This search looks for the pressure that brings the volume per atom of SnPbO3 (cubic perovskite) to 14.340 Å³, to within 0.060 Å³, using BLYP in VASP. Because runs can only be performed at 0, 3, 6 and 9 GPa, the question comes down to choosing among these settings.

Starting at 3 GPa, the calculation returns 14.195 Å³. It is known that pressure lowers the volume per atom. Since the value found so far is too low, the search shifts accordingly to 0 GPa, where the result is 14.496 Å³. The search closes without a match. The target of 14.340 Å³ lies between the results for 0 GPa and 3 GPa, two adjacent settings, but both miss by more than the tolerance allows. Of the pair, 3 GPa comes nearest with 14.195 Å³. Interpolating linearly between them puts the target at about 1.6 GPa.